To find where the mean nearest-neighbour distance of Sc5Al2N7 (R-3m) comes to 2.111 Å, within 0.002 Å, we vary the strain along [11-20] under uniaxial stress and calculate each setting with PET-OMAD-S+D3(BJ) in UPET 0.3.1. We can compute the crystal only at 0, +1.5, +3 and +4.5 %.

We start at +3 % and obtain 2.122 Å. We are above the target but cannot yet tell which way to move, so the next run uses +1.5 % and returns 2.134 Å.

A linear estimate places the target around +4.4 %. We take the nearest setting, +4.5 %, and obtain 2.110 Å. This one is within the tolerance, and the search finishes.

The table below lists every run described above, in the order we carried them out.

| strain (%) | mean nearest-neighbour distance (Å) |
|---|---|
| 3 | 2.122 |
| 1.5 | 2.134 |
| 4.5 | 2.110 |